I searched for the share of Al replaced by In that gave Al6WO12 (R-3) a mean nearest-neighbour distance of 1.939 Å within 0.008 Å, calculating each setting with MACE-MPA-0+D3(BJ) in MACE 0.3.16. I was limited to runs at 0, 33.3, 50, 83.3 and 100 %, so no intermediate settings were tried.

My first run was at 83.3 %. It gave 1.988 Å. Too high, and one point was not enough to know the direction. A second run at 50 % gave 1.936 Å. That was within the tolerance of the target, so the search stopped there. Interpolating between the runs, exactly 1.939 Å would have been reached at about 51.9 %.